Effect of pressure on the volume per atom of Na2MgC2O6 (R-3)

Goal: find the pressure at which Na2MgC2O6 (R-3) has a volume per atom of 9.556 Å³, within 0.040 Å³. We use r2SCAN calculations in the unnamed plane-wave code. The data set covers 0, 2.5, 5 and 7.5 GPa and no other settings.

The first run, at 5 GPa, gives 9.774 Å³. The last value was too high. It is known that pressure lowers the volume per atom. The next run therefore uses 7.5 GPa, and the result is 9.544 Å³. The result is within the tolerance, so no further run is needed. The runs can be interpolated. This puts exactly 9.556 Å³ at about 7.37 GPa.